### Searching crystals of three elements for a target minimum direct gap

Search among 15 crystals of three elements for one with a minimum direct gap of 5.258 eV, with a tolerance of 0.300 eV. The minimum direct gap of each candidate is calculated in turn, with HSE06+D3(BJ) in the unnamed code. Relaxation of the structures was done separately, with PBEsol, ahead of these runs. For guidance, the table gives the known mean atomic mass of every candidate.

```
candidate  structure  mean atomic mass (u)
ZrTiO4        Pmn2_1                    34
GeSnO4          Cmmm                    43
Sc3AlN4         R-3m                    27
MgSiO3           R-3                    20
TiSnO4          Cmmm                    38
K2TeCl6        Fm-3m                    46
Y3InN4          C2/m                    55
HfSiO4         F-43m                    45
Cd4HgS5         Imm2                    81
LuScO3          R-3c                    54
Sc3InN4         C2/m                    38
NaLi4F5       I4/mmm                    15
GeSn2N4           Pm                    52
MgTiO3           R-3                    24
TaSbO5            Pm                    55
```

Previous data on crystals of three elements link a higher mean atomic mass to a smaller minimum direct gap in most cases, and that steers which candidate comes next. Starting with GeSn2N4, the result is 1.765 eV. Since this falls short, a candidate with a lower mean atomic mass is chosen: Sc3AlN4 (27 u), which returns 2.665 eV. Below target, so the next pick is NaLi4F5, whose mean atomic mass, 15 u, is lower. Result: 10.242 eV. The linear estimate from the last two results is a mean atomic mass of about 23 u. Of the crystals left, MgTiO3, at 24 u, is nearest, and it gives 5.361 eV. This is the crystal we were looking for, so the search stops here.